Calculations with LDA in CP2K are used to find which of 10 crystals that contain selenium has a maximum zone-centre phonon frequency without LO shift of 208.49 cm⁻¹ to within 10.00 cm⁻¹, treating one candidate at a time.

Values of mean atomic mass, already available for each candidate, are as follows.

```
candidate	structure	mean atomic mass (u)
In2SeS	P-6m2	85.2
AlSe	P-6m2	53.0
ZnPbSe2	P-4m2	107.6
Pb2SeS	Pmm2	131.4
SnPbSeS	Pmm2	109.2
Ti2Se3S	P3m1	60.8
Bi2Sb4Te3Se6	C2/m	117.4
Mo2TeSe2S	P3m1	84.9
TiSeS	P3m1	53.0
ZnSe	rock salt	72.2
```

Among crystals that contain selenium, earlier results indicate that a higher mean atomic mass mostly goes with a lower maximum zone-centre phonon frequency without LO shift. The search uses this as a guide.

Beginning with Pb2SeS, the calculation yields a maximum zone-centre phonon frequency without LO shift of 96.12 cm⁻¹. This is below the target, so a crystal with a lower mean atomic mass is taken next. The choice is ZnPbSe2, whose mean atomic mass is 107.6 u, and it gives 193.61 cm⁻¹. Since the value falls short of the target, the next candidate should have a lower mean atomic mass. The calculation for In2SeS, whose mean atomic mass is 85.2 u, gives 282.31 cm⁻¹. No remaining candidate has a mean atomic mass in the range indicated by the search, from 85.2 u to 107.6 u, and the search is therefore closed. That range follows from the results so far together with the rule applied throughout. Of the crystals computed, ZnPbSe2 came closest, with 193.61 cm⁻¹.